We search 8 crystals of space group P3m1 for a density of states near the Fermi level of 0.24 states/eV per atom, allowing a deviation of 0.01 states/eV per atom. The calculations, one candidate at a time, use LDA in CP2K. The crystal structures used here had been relaxed beforehand with rVV10.

The mean atomic mass of every candidate is known in advance and is given in the following table.

| candidate | mean atomic mass (u) |
|---|---|
| GeSn4C3 | 73 |
| AlBSbN | 43 |
| AlBAsN | 32 |
| GePb4C3 | 117 |
| AlBPN | 21 |
| Si3SnPbC3 | 56 |
| ScGaGe2Te5 | 100 |
| Si4GeC3 | 28 |

Earlier results for crystals of space group P3m1 show that those with a higher mean atomic mass mostly have a higher density of states near the Fermi level, and we use this to guide the choice of candidates.

Our first choice is ScGaGe2Te5. Its density of states near the Fermi level is 0.41 states/eV per atom. Too high. A crystal with a lower mean atomic mass should bring us closer, so we try Si4GeC3 with 28 u, which gives 0.22 states/eV per atom. From the last two results, a linear estimate gives a mean atomic mass of roughly 36 u. Among the candidates left, AlBAsN is nearest with 32 u. The result is 0.15 states/eV per atom. Against our expectation, the result for AlBAsN moved away from the target, a reminder that the mean atomic mass is only a rough guide. The search continues. Since we are below the target, the next candidate should have a higher mean atomic mass. We choose GeSn4C3, whose mean atomic mass is 73 u, and get 0.23 states/eV per atom. This is the crystal we wanted, found after four runs.